We searched for the biaxial strain in the (010) plane that brought the minimum direct gap of GaAlN2 (Cm) to 2.85 eV, to within 0.02 eV, using PBE calculations in VASP 6.6.1. Only a fixed set of settings was available for the simulations: -2, -1, 0, +1 and +2 %.

The first run, at 0 %, gave 2.77 eV. That was too low, and a single run could not show which way to go, so a second run followed at -1 %. It gave 2.84 eV. That was close enough to 2.85 eV, and the search ended after two runs.